# Target maximum atomic spin moment of CoNi3 (Cu3Au type): search over the share of Ni replaced by Pt

The aim is to find the share of Ni replaced by Pt at which the maximum atomic spin moment of CoNi3 (Cu3Au type) reaches 2.228 μB within 0.004 μB. Each run uses r2SCAN in the unnamed plane-wave code. Only the settings 0, 16.7, 66.7, 83.3 and 100 % are available for calculation.

Run 1 is at 16.7 % and gives 2.008 μB. This value is too low. One run does not show which way to move, so a second run is made at 66.7 %. It gives 2.219 μB. The change was in the right direction but too small. A run further on, at 100 %, gives 2.283 μB. The runs at 66.7 % and 100 % lie on either side of the target. The next run, at 83.3 %, gives 2.230 μB. The deviation from 2.228 μB is within the tolerance. In total, the search took four runs. Interpolation between the runs puts exactly 2.228 μB at about 80.3 %.